# Search over strain along [110] under uniaxial stress for a target maximum zone-centre phonon frequency without LO shift of YMg (CsCl type)

For YMg (CsCl type), the strain along [110] under uniaxial stress is sought at which the maximum zone-centre phonon frequency without LO shift equals 170 cm⁻¹ to within 1 cm⁻¹. The runs were made in the chgnet package with CHGNet 0.3.0. The choice of setting is confined to 0, +0.8, +1.6 and +2.4 %, as runs cannot be performed anywhere else.

A first run was made at 0 %, giving 161 cm⁻¹. As the value from the first run, made at the edge of the available settings, was too low, only settings on one side are left to be considered. The run with +0.8 % gives 164 cm⁻¹. Drawing a straight line through the last two results gives about +2.40 % for the target. At +2.4 %, the nearest setting available, 170 cm⁻¹ was found. The tolerance is met, so the search is ended here.